We seek the pressure that brings the lattice parameter b of In3Cu5O4 (Cm) to 6.1570 Å. The tolerance is 0.0100 Å. Calculations use r2SCAN in VASP. Calculations are available only at 0, 1.5, 3, 4.5 and 6 GPa.

Run one uses 0 GPa and gives 6.2198 Å. Because pressure usually shortens the lattice parameters, a result that is too high points to 1.5 GPa. That setting gives 6.1558 Å.

This is within the tolerance of the target, so the search stops. An interpolation between the runs places exactly 6.1570 Å at about 1.47 GPa.